Which of 10 crystals that contain gold has a minimum direct gap of 0.51 eV, to within 0.05 eV? We calculate the minimum direct gap for one candidate at a time, using LDA in Quantum ESPRESSO 7.5. The mean nearest-neighbour distance of every candidate is already known from earlier calculations, and the values are collected in the following table.

```
candidate,structure,mean nearest-neighbour distance (Å)
CaAu2Se4,I4_1/a,2.53
BaAu2Se4,I4_1/a,2.56
SrAu2Se4,I4_1/a,2.55
NaAu3S2,Fd-3m,2.47
SrAu2S4,I4_1/a,2.43
AgAu3O2,R-3m,2.05
YAuO2,P6_3/mmc,2.06
Ag3AuS2,R32,2.32
K5AuAsP,P6_3mc,2.88
SrAu2O4,I4_1/a,2.07
```

Earlier results for crystals that contain gold show that mean nearest-neighbour distance and minimum direct gap mostly move in opposite directions, so that a larger mean nearest-neighbour distance tends to go with a smaller value of minimum direct gap. We use this to guide the choice among the candidates. The first candidate is Ag3AuS2, and its minimum direct gap comes out as 1.43 eV. We are above the target and therefore move to a larger mean nearest-neighbour distance. For BaAu2Se4, at 2.56 Å, we find 0.53 eV. We have therefore found the crystal we were looking for, after two runs in total.